Among 10 crystals that contain selenium, we look for one with a Debye temperature of 160 K, to within 9 K. Candidates are calculated one after another with PBE+D4 in CP2K.

The mean atomic mass of each candidate is already known and is listed below.

| candidate | structure | mean atomic mass (u) |
|---|---|---|
| Li2Se | antifluorite | 31 |
| CdSe | zinc blende | 96 |
| Cd4SeS3 | P-43m | 78 |
| Li4SeS | R-3m | 23 |
| CuSe | zinc blende | 71 |
| Cd2SeS | P-4m2 | 84 |
| Cd4Se3S | P-43m | 90 |
| La2Se2S | P-6m2 | 94 |
| Zn2SeS | P-4m2 | 60 |
| Zn3HgSe2S2 | P3m1 | 77 |

Earlier results for crystals that contain selenium show that those with a higher mean atomic mass mostly have a lower Debye temperature. This guides the choice of the next candidate.

For the first candidate, Cd4SeS3, the result is 196 K. This is too high, so the next candidate has a higher mean atomic mass: Cd2SeS, at 84 u. It gives 189 K. The result is too high. With a higher mean atomic mass of 90 u, Cd4Se3S is next and gives 179 K. Too high, so we move to a higher mean atomic mass. For La2Se2S, with 94 u, the result is 154 K. The match is within the tolerance, so the search over crystals is complete.